# Among crystals that contain oxygen, one with the right band gap

To find which of 10 crystals that contain oxygen reaches a band gap of 2.89 eV, to within 0.10 eV, the candidates go through LAK calculations in VASP one at a time. All geometries had first been relaxed with HSE06, a different method from the one used here. The mean atomic mass of every candidate is already known and listed below.

```
candidate      structure  mean atomic mass (u)
ZrO2              P2_1/c                 41.07
AlCdNO            Pmc2_1                 42.35
Si2N2O            Cmc2_1                 20.04
BiVO4           I4_1/amd                 53.99
Ba3Zr2HfO9         P-3m1                 61.13
Ba2LuRuO6          Fm-3m                 64.67
ZrSnO4            I4_1md                 45.66
Ba4ZrHfTi2O12     I4/mmm                 55.34
GeO2               I-42d                 34.88
ScIn2Cu3O6          C2/m                 46.77
```

Within crystals that contain oxygen, earlier results link a higher mean atomic mass to a smaller band gap in most cases. That link steers the choice. For Si2N2O, the first candidate, the result is 5.59 eV. The result lies above the target. We move to a crystal with a higher mean atomic mass, ZrSnO4 (45.66 u), and get 3.38 eV. The last two results, taken along a straight line, suggest a mean atomic mass of about 51.34 u. Among the remaining candidates, BiVO4 with 53.99 u lies closest. Its result is 3.20 eV. The value is above the target, so the next choice is Ba4ZrHfTi2O12, with a higher mean atomic mass of 55.34 u, and it gives 2.38 eV. The search ends without a match. Going by the results so far and the rule that steered the search, the crystal sought should have a mean atomic mass between 53.99 u and 55.34 u, yet none of the untried candidates falls in that range. The closest result came from BiVO4, at 3.20 eV.